Consider 15 crystals that contain tantalum. Using PBEsol in VASP 6.6.1, we calculate the density of states near the Fermi level candidate by candidate until one reaches 0.978 states/eV per atom within 0.030 states/eV per atom.

The mean nearest-neighbour distance of every candidate is already known from earlier calculations, and the values are collected in the following table.

\begin{tabular}{lr}
\hline
candidate & mean nearest-neighbour distance (Å) \\
\hline
HfTaCo4Ge4 (Cmmm) & 2.387 \\
TaCoNiRu (Pmmm) & 2.609 \\
TiTaCu2Ag (I4mm) & 2.677 \\
HfTaSi2 (Pmmm) & 2.641 \\
TaMo3N4 (P2/m) & 2.170 \\
Li2TaO2 (P-3m1) & 1.905 \\
Ta8Cr (I4/mmm) & 2.760 \\
TiTa2SiC2 (P-3m1) & 2.248 \\
Ta2NbWC4 (P-6m2) & 2.221 \\
TiTaVGe3 (Imm2) & 2.516 \\
Ta2VWP4 (P3m1) & 2.445 \\
TiTaMo2 (Imm2) & 2.691 \\
TiTaB2 (P4/mmm) & 2.262 \\
Zr2HfTaMo2 (Imm2) & 2.813 \\
Ta2WN3 (P-6) & 2.067 \\
\hline
\end{tabular}

The search is guided by a trend seen in earlier results for crystals that contain tantalum. In these, the ones with a larger mean nearest-neighbour distance mostly have a higher density of states near the Fermi level as well.

For Ta2VWP4, our first candidate, the result is 0.319 states/eV per atom. We are below the target and therefore move to a larger mean nearest-neighbour distance. For Zr2HfTaMo2, at 2.813 Å, we find 1.070 states/eV per atom. A straight line through the last two results puts the target at a mean nearest-neighbour distance of about 2.768 Å. Of the candidates left, Ta8Cr comes nearest with 2.760 Å, and it gives 1.235 states/eV per atom. The result for Ta8Cr moved away from the target, against the rule of thumb, so the mean nearest-neighbour distance is not all that counts. We continue the search. We are above the target and therefore move to a smaller mean nearest-neighbour distance. For TiTaVGe3, at 2.516 Å, we find 0.794 states/eV per atom. The straight line through the two latest results meets the target at a mean nearest-neighbour distance of about 2.618 Å. Among the remaining crystals TaCoNiRu, with 2.609 Å, is closest, and its result is 0.903 states/eV per atom. Joining the last two results by a straight line, we expect the target near a mean nearest-neighbour distance of 2.673 Å. The closest remaining candidate is TiTaCu2Ag, at 2.677 Å, which yields 0.963 states/eV per atom. With this result the search ends, since the crystal matches the target of 0.978 states/eV per atom.